# Search over strain along [11-20] under uniaxial stress for a target transverse strain in Cd2TeS (P3m1)

We search for the strain along [11-20] under uniaxial stress at which the transverse strain of Cd2TeS (P3m1) reaches -0.405 % within 0.040 %, computing each run with PBEsol in Quantum ESPRESSO 7.5. The setup permits runs at -1, -0.5, +0.5 and +1 %. No intermediate or further settings enter the calculation.

At -1 %, the first calculation yields 0.361 %. The current value is too high. Since a crystal that is stretched in one direction usually shrinks across it, the search moves to -0.5 %, which gives 0.193 %.

A linear estimate from the last two runs places the target near +1.28 %. We run at +1 %, the closest setting available, and obtain -0.383 %. The result meets the target of -0.405 % within the tolerance, so the search stops here.